A search over crystals that contain indium for a given maximum zone-centre phonon frequency without LO shift

Which of 16 crystals that contain indium has a maximum zone-centre phonon frequency without LO shift of 295.88 cm⁻¹, within 20.00 cm⁻¹? The maximum zone-centre phonon frequency without LO shift is calculated for one candidate at a time, with HSE06 in the unnamed plane-wave code.

The table below lists the candidates together with their mean atomic mass, which is already known.

```
candidate     structure  mean atomic mass (u)
GaIn3N4           P-43m                    59
Ti2In          P6_3/mmc                    70
In4CoPd          P4/mmm                   104
In2Pt      antifluorite                   142
InSbF6              R-3                    44
La2TiInO6           R-3                    54
InAuSn           I4/mmm                   144
La2AlInO6           R-3                    52
InNi4Ge3          Im-3m                    71
In3BN4            P-43m                    51
Ta3In            P4/mmm                   164
InNiAuSn           P3m1                   122
LiIn2AgS4           I-4                    59
InNiSn           I4/mmm                    97
GaInCu2S4           I-4                    55
InMo3            P4/mmm                   101
```

For crystals that contain indium, earlier results indicate that a higher mean atomic mass mostly goes with a lower maximum zone-centre phonon frequency without LO shift, and the choice of candidates is guided by this. We begin with LiIn2AgS4, which gives 339.55 cm⁻¹. Too high. We move to a higher mean atomic mass and take Ti2In, whose mean atomic mass is 70 u. The result is 281.90 cm⁻¹. The result falls within the tolerance, and the search among the crystals stops here after two runs.